## Tuning the mean nearest-neighbour distance of Au (bcc) by share of Au replaced by Na

Target: a mean nearest-neighbour distance of 3.6116 Å for Au (bcc), within 0.0400 Å. Variable: share of Au replaced by Na. Method: PET-OMat-S in UPET. The calculations can be done at 0, 25, 50, 75 and 100 % and at no other setting.

The first run is at 0 %. It gives 2.8597 Å. The first run used a setting at one end of the range. Its result was too low. Only settings on one side remain. The next run uses 25 % and gives 2.9035 Å. Right direction, too short a step. So 50 % is next. Result: 3.0553 Å. Go further in the same direction. At 100 %, the result is 3.6337 Å. That meets the tolerance, and the search stops after four runs. For exactly 3.6116 Å, interpolation gives about 98.1 %.

The runs described so far are listed below in order.

```
share replaced (%)	mean nearest-neighbour distance (Å)
0	2.8597
25	2.9035
50	3.0553
100	3.6337
```